# Crystals that contain yttrium: screening by maximum zone-centre phonon frequency without LO shift

Among 8 crystals that contain yttrium, one is sought whose maximum zone-centre phonon frequency without LO shift equals 604.5 cm⁻¹ to within 20.0 cm⁻¹. Candidates are calculated in turn with PBEsol, using VASP 6.6.1. The table below gives, for each candidate, the volume per atom obtained in earlier calculations.

\begin{tabular}{lr}
\hline
candidate & volume per atom (Å³) \\
\hline
YRh2 (cubic Laves) & 17.166 \\
YGaN2 (P-6m2) & 14.273 \\
La3YAl4O12 (Im-3m) & 10.530 \\
Y2Al3N5 (I4/mmm) & 11.213 \\
Y4AlN5 (I4/mmm) & 13.412 \\
YAgSe2 (P3m1) & 25.253 \\
YAu2 (I4/mmm) & 20.154 \\
YAlS3 (R-3c) & 18.987 \\
\hline
\end{tabular}

Among crystals that contain yttrium, a larger volume per atom has generally gone together with a lower maximum zone-centre phonon frequency without LO shift in earlier results, and the search makes use of this.

The first calculation concerns Y2Al3N5, and the result is 854.2 cm⁻¹.

Since the value is too high, YGaN2 is calculated next, its volume per atom (14.273 Å³) being larger. The result is 617.7 cm⁻¹.

This crystal therefore meets the requirement, and the search ends.